The in-plane stress of RuGe2 (Cmce) as a function of the biaxial strain in the (001) plane

Using PBEsol in Quantum ESPRESSO, we seek the biaxial strain in the (001) plane for which the in-plane stress of RuGe2 (Cmce) comes to 1.342 GPa, allowing a tolerance of 0.200 GPa. Because the runs could be performed only at -2, -1, +1 and +2 %, the search for the wanted value is restricted to these settings.

Starting at +2 %, the calculation returns 2.731 GPa. The value so far was too high. Because more stretching needs more tensile stress, the next run used +1 %, which gave 1.380 GPa. That is close enough to the target of 1.342 GPa, and the search is complete after two runs.